### Biaxial strain in the (010) plane required for a target in-plane stress of Ag2HgSiTeSe3 (Cm)

Target: an in-plane stress of -0.99 GPa for Ag2HgSiTeSe3 (Cm), within 0.10 GPa, set by biaxial strain in the (010) plane. Runs use r2SCAN in VASP. Runs can be performed at -1.5, -0.75, +0.75 and +1.5 % and at no other setting.

A first run at +0.75 % yields 0.54 GPa. So far the value is too high, and more stretching needs more tensile stress. This points to -0.75 %, which gives -0.53 GPa.

The last two runs, joined by a straight line, reach the target at about -1.39 %. The run at -1.5 %, the nearest setting, yields -1.06 GPa. The result is within the tolerance, so the search stops here, after three runs.